Question: which of 10 crystals of space group P4/mmm has a Sommerfeld coefficient of 1.05 mJ/(K²·mol of atoms), within 0.20 mJ/(K²·mol of atoms)? The Sommerfeld coefficient is calculated for one candidate at a time, with PBEsol+DMFT in w2dynamics 1.1.5 on the bands of Quantum ESPRESSO 7.5. Geometries come from an earlier relaxation with r2SCAN. The DMFT results are for the paramagnetic state at 600 K.

The table below gives the maximum instantaneous d-shell moment of the candidates as found in earlier calculations.

```
candidate,max. instantaneous moment of a d shell (μB)
NiIrSi4,0.97
Ni6PtSn,1.06
Pt3Rh,1.29
AlNiCu2,0.94
Al3Ni2Ag,0.92
Al4CoNi,1.31
MnGa2,2.41
TiNbAl6,1.72
LuGa5Co,1.35
SrCaRu2O6,1.78
```

Earlier results for crystals of space group P4/mmm show that those with a larger maximum instantaneous d-shell moment mostly have a larger Sommerfeld coefficient. This guides the choice. The first calculation, for MnGa2, gives 10.56 mJ/(K²·mol of atoms). Since the value is too high, a crystal with a smaller maximum instantaneous d-shell moment is chosen next. This is Ni6PtSn, with 1.06 μB, and it gives 5.92 mJ/(K²·mol of atoms). The result is above target. Next comes Al3Ni2Ag, whose maximum instantaneous d-shell moment is smaller at 0.92 μB, and it gives 0.73 mJ/(K²·mol of atoms). Linear estimate: target at a maximum instantaneous d-shell moment near 0.93 μB. Of the remaining candidates, AlNiCu2 at 0.94 μB comes closest. Result: 1.35 mJ/(K²·mol of atoms). Closest so far: AlNiCu2, at 1.35 mJ/(K²·mol of atoms). The search rule and the results point to a maximum instantaneous d-shell moment from 0.92 μB to 0.94 μB for the wanted crystal, and no untried candidate has one in that range. Search closed after four runs with no crystal found.